# A crystal with a chosen minimum direct gap among crystals that contain lithium

There are 13 crystals that contain lithium to choose from. We want one with a minimum direct gap of 3.685 eV, give or take 0.200 eV. We calculate one candidate at a time with mBJ in VASP. The crystal structures were relaxed with r2SCAN before these calculations.

We already know the mean atomic mass for all candidates. The table shows these values.

| candidate | structure | mean atomic mass (u) |
|---|---|---|
| Li7TaO6 | R3 | 23 |
| Li3PO4 | Pnma | 14 |
| Sr2LiReO6 | Fm-3m | 46 |
| LiN3 | C2/m | 12 |
| Li2La2Si3O10 | I4/mmm | 32 |
| Li2CO3 | P6_3/mmc | 12 |
| NaLiSb2Se4 | Pmm2 | 74 |
| Li2BeSnS4 | I-4 | 34 |
| LiNbO2 | P6_3/mmc | 33 |
| Li2GaBiO4 | P-3m1 | 45 |
| Li7VO6 | R3 | 14 |
| LiAl3As2Se2 | P-4m2 | 49 |
| Li2PtH6 | Fm-3m | 24 |

The choice was guided by earlier results for crystals that contain lithium. In that group, those with a higher mean atomic mass mostly have a smaller minimum direct gap.

The first candidate is Sr2LiReO6. Its minimum direct gap comes out as 2.807 eV. Since the result is too low, we look for a lower mean atomic mass. Li2BeSnS4 has 34 u. Its result is 3.519 eV. This result is within the tolerance, so the search is over. This is the crystal we wanted.